The task: among 15 crystals that contain tungsten, find a crystal with a band gap of 1.114 eV, within 0.020 eV. VASP 6.6.1 with G0W0@PBE calculates one candidate after another. We use crystal structures that r2SCAN+D3(BJ) relaxed beforehand.

The known mean atomic mass of all candidates appears in the following table.

```
candidate     structure  mean atomic mass (u)
WMoSe2S2             Pm                    84
W3MoTe2SeS5          Pm                    95
WMo3Se2S6            Pm                    68
W3MoTe4S4            Pm                   107
W2SeS3           P2_1/m                    90
W3MoTeSe3S4          Pm                    95
WTeSe            P6_3mc                   130
W3MoTe2Se2S4         Pm                    99
W3MoTe2Se5S          Pm                   111
W2Se3S               Cm                   106
W3MoTe2Se3S3         Pm                   103
W3MoTe2Se6         Pmm2                   115
WMoSe3S              Pm                    91
WTeSe             P-3m1                   130
WTeS             P6_3mc                   114
```

To choose among the candidates, the search uses what earlier results show for crystals that contain tungsten, namely that a higher mean atomic mass mostly comes with a smaller band gap. A first calculation for W3MoTe2Se3S3 yields 0.904 eV. Since the value is too low, we choose WMoSe2S2, with a lower mean atomic mass of 84 u. The calculation gives 1.306 eV. Too high, so we pick a crystal with a higher mean atomic mass, namely W3MoTe2Se2S4 at 99 u. It yields 1.125 eV. The crystal thus fulfils the condition, and the search ends after three runs.